I searched 12 crystals that contain antimony for one with a volume per atom of 30.283 Å³, allowing 0.500 Å³ either way. The volume per atom of each candidate came from a separate MACE-MPA-0 calculation in MACE. For each candidate, the mean atomic mass is already known, as listed below.

| candidate | structure | mean atomic mass (u) |
|---|---|---|
| KSbO2 | R-3m | 48.21 |
| BaCa3Sb2O | I4mm | 73.87 |
| Al4BiSbAs2 | R3m | 73.56 |
| HgSb3 | Cu3Au type | 141.47 |
| Sb4PClO4 | C2/m | 61.75 |
| SbO | Pm-3m | 68.88 |
| Cd6Sb3As | R-3m | 111.47 |
| AlSb | wurtzite | 74.37 |
| Al3Ga2Sb2As3 | R3m | 68.87 |
| Zr4CoIr3Sb4 | P-43m | 123.96 |
| Al2In6SbAs7 | Amm2 | 86.82 |
| AlGa2In2SbAs4 | Cm | 81.75 |

For crystals that contain antimony, earlier results suggest a trend: the mean atomic mass and the volume per atom tend to rise together, so those with a higher mean atomic mass mostly have a larger volume per atom. This guides which one to pick.

The search begins with Al3Ga2Sb2As3. Its volume per atom is 25.854 Å³. This is less than the target, which points toward a higher mean atomic mass. Al2In6SbAs7, with 86.82 u, gives 28.733 Å³. Since the value falls short, the next candidate is Cd6Sb3As, whose mean atomic mass of 111.47 u is higher. The result is 30.737 Å³. This is close enough to the target of 30.283 Å³, so the search ends here, after three runs.